Using Quantum ESPRESSO with PBEsol, several runs were made to find the biaxial strain in the (110) plane at which BaCu2O2 (I4_1/amd) has a band gap of 1.13 eV, allowing a difference of 0.02 eV. Only a fixed set of settings is available for the runs, namely -3, -1.5, 0, +1.5 and +3 %.

The first run, at 0 %, gives 1.26 eV.

So far the value is too high, and one run cannot tell which way to go. The second run, at +3 %, gives 1.39 eV.

A linear estimate from the last two runs gives about -3.0 %. The next run is therefore made at -3 %, the nearest available setting, and gives 0.96 eV.

The results at -3 % and 0 % are on either side of the target. The next run is therefore at -1.5 %, between them, and gives 1.12 eV.

This result is close enough to the target of 1.13 eV, and the search stops after four runs.